### Biaxial strain in the (0001) plane as a means of setting the density of W4TeSe7 (P3m1)

This entry records the search for the biaxial strain in the (0001) plane at which the density of W4TeSe7 (P3m1) reaches 9.9 g/cm³, within 0.1 g/cm³. Each run is a PBE+D3(BJ) calculation performed in VASP 6.6.1. Calculations are available only at the following settings: -3, -1.5, 0, +1.5 and +3 %.

The search begins at 0 %, where the result is 9.6 g/cm³.

So far the result is too low. It is known that stretching a crystal usually lowers its density. The search therefore moves to -3 %, which yields 10.1 g/cm³.

From the last two runs, a linear estimate puts the target at about -1.8 %. Of the settings available, -1.5 % lies closest, and there the result is 9.8 g/cm³.

With this result inside the tolerance, the search is complete after three runs.